The search ran over 10 crystals of space group P2/m, looking for a mean nearest-neighbour distance of 2.14 Å within 0.03 Å. Candidates were calculated one after another with PBEsol in Quantum ESPRESSO 7.5.

We already had the mean atomic mass for each candidate, as the table below shows.

\begin{tabular}{lr}
\hline
candidate & mean atomic mass (u) \\
\hline
GaAlN2 & 31.2 \\
ScGa2InN4 & 44.4 \\
SiP2C & 25.5 \\
ZrHfRu2N4 & 66.0 \\
Y6ScGaN8 & 47.5 \\
Y3Sc2InN6 & 46.3 \\
Y6ScAlN8 & 44.8 \\
Pb6TeSe2S3 & 135.4 \\
Y6ScInN8 & 50.3 \\
NaZnO4 & 25.4 \\
\hline
\end{tabular}

Earlier results for crystals of space group P2/m showed that those with a higher mean atomic mass mostly had a larger mean nearest-neighbour distance. We used that to guide the choice.

Our first calculation was for Pb6TeSe2S3 and gave a mean nearest-neighbour distance of 3.01 Å. That was too high, so the next crystal had a lower mean atomic mass. It was ZrHfRu2N4, with 66.0 u, and it gave 2.17 Å. This was the crystal we wanted, so we stopped there.